Finding the biaxial strain in the (001) plane that gives TlAgI2 (I4/mcm) the wanted in-plane stress

To find the biaxial strain in the (001) plane that brings the in-plane stress of TlAgI2 (I4/mcm) to -0.244 GPa, within a tolerance of 0.040 GPa, a sequence of PBEsol calculations was run with VASP. It should be kept in mind that the available settings are limited to -1, -0.5, +0.5 and +1 %.

The search begins at -0.5 %, where the result is -0.178 GPa.

The result so far was too high, and since more stretching needs more tensile stress, the next run used -1 %, which gave -0.358 GPa.

Although the neighbouring settings -1 % and -0.5 % bracket the target of -0.244 GPa, neither result lies within the tolerance, so no setting meets the requirement. Of the two, -0.5 % comes closest with -0.178 GPa, and linear interpolation places the target at about -0.68 %.